Which of 12 crystals of space group Cm has a formation energy of -1.89 eV/atom, within 0.06 eV/atom? Candidates were calculated one at a time with PBEsol in Quantum ESPRESSO.

Each candidate's volume per atom, known from previous calculations, is shown in the table below.

```
candidate    volume per atom (Å³)
Si5GeSn2                    23.51
Al4GaIn2BN8                 11.09
ZrHf2Ti3N6                  10.54
In4SbP2N                    24.37
SiPb2C                      22.97
AlBPN                       11.83
Mg3ZnCd2Te6                 32.64
Ga5InN6                     11.99
AlB2SbN2                    14.93
Mn3InAuO8                   11.01
MgHfAl4N6                   11.47
Pb4TeS3                     33.39
```

Earlier results for crystals of space group Cm showed that those with a larger volume per atom mostly had a higher formation energy. This guided the choice of candidates.

The calculation for SiPb2C, taken first, gave 0.71 eV/atom. Since the value exceeded the target, ZrHf2Ti3N6, with its smaller volume per atom of 10.54 Å³, was taken next, giving -1.92 eV/atom. This one fell within the tolerance and was taken as the result of the search for -1.89 eV/atom.